### Finding the biaxial strain in the (001) plane that gives Sr2HfMnO6 (P4/mmm) a set density

The question is which biaxial strain in the (001) plane brings the density of Sr2HfMnO6 (P4/mmm) to 6.525 g/cm³, within 0.020 g/cm³. Each run uses PBEsol in VASP 6.6.1. Runs can be made at -2.4, -1.2, 0, +1.2 and +2.4 % and at no other settings.

Run one: 0 %, with 6.758 g/cm³. Because stretching a crystal usually lowers its density, a value that is too high points to +2.4 %. That setting gives 6.512 g/cm³. That meets the target of 6.525 g/cm³ within tolerance. The search stops here, after two runs. Between runs, interpolation places exactly 6.525 g/cm³ near +2.27 %.